Below, 11 crystals that contain lead are examined one at a time until one has a formation energy within 0.1000 eV/atom of -1.9868 eV/atom. Each formation energy is calculated with PBE in CP2K.

For each candidate, the volume per atom from earlier calculations is as follows.

```
candidate	structure	volume per atom (Å³)
Pb2TeSe	R-3m	32.58
SiGe4Pb3	P-43m	30.09
Ni3SnPbS2	R-3m	17.98
SrHfSnPbO6	P4/mmm	14.20
TaFePb2O6	Fm-3m	13.09
WSi2PbO8	Pm	11.69
Si3Pb3N8	Pm	14.53
ZrSi2Ge4Pb	Pm	23.18
SiPb3	R3m	37.55
ScTaPb2O6	P4/mmm	13.72
ScTaGe3Pb	C2	19.56
```

Earlier results for crystals that contain lead show that those with a larger volume per atom mostly have a higher formation energy. This guides the choice of the next candidate.

Starting with ScTaGe3Pb, we obtain -0.0760 eV/atom.

The value is too high, which points to a smaller volume per atom. The next choice, WSi2PbO8 at 11.69 Å³, yields -1.9990 eV/atom.

That matches the target of -1.9868 eV/atom, so this crystal is the one sought.